At which biaxial strain in the (001) plane does the in-plane stress of TaNb2CN2 (Imm2) reach -19.6 GPa, to within 2.0 GPa? Calculations with PBEsol in VASP answer this. No setting other than -3, -1.5, +1.5 and +3 % can be run.

The first run, at -1.5 %, gives -9.2 GPa. So far the result is too high. It is known that more stretching needs more tensile stress. The search therefore moves to -3 %, which gives -19.6 GPa. The result is within the tolerance. The search is complete after two runs.